I looked for the pressure at which Zn2CdSe2S (P3m1) has a lattice parameter a of 3.993 Å, within 0.002 Å. The runs used PBEsol in the unnamed code. Keep in mind that the settings are limited to 0, 0.5, 1 and 1.5 GPa.

At 0.5 GPa, the result was 4.014 Å. The value is too high. From physics, pressure usually shortens the lattice parameters. So the next run uses 1.5 GPa. The result is 3.994 Å. This lies within the tolerance of the target. The search took two runs.